Among 10 crystals of space group I-4m2, one with a maximum zone-centre phonon frequency without LO shift of 227.4 cm⁻¹ within 10.0 cm⁻¹ is sought. Each candidate is calculated separately using PBEsol in the unnamed code. The following table gives the bulk modulus of every candidate. These values come from earlier calculations.

| candidate | bulk modulus (GPa) |
|---|---|
| HfPtRuSi2 | 214 |
| ZrHfTi2N4 | 280 |
| TiCu2Ag | 147 |
| PdSiGe | 113 |
| Zr2HfTiN4 | 276 |
| TiTa2NbGe4 | 152 |
| MgZn2Hg2Te5 | 44 |
| Ga3In2Sb5 | 47 |
| ZrHfSi2S8 | 92 |
| MgZn4S5 | 74 |

Among crystals of space group I-4m2, a higher bulk modulus has mostly gone together with a higher maximum zone-centre phonon frequency without LO shift in earlier results, and the choice was made accordingly.

TiCu2Ag is calculated first. Its maximum zone-centre phonon frequency without LO shift is 259.7 cm⁻¹. Because the result is too high, PdSiGe is calculated next, as its bulk modulus of 113 GPa is lower. It gives 227.8 cm⁻¹. With this result the search is complete: this crystal is the one required.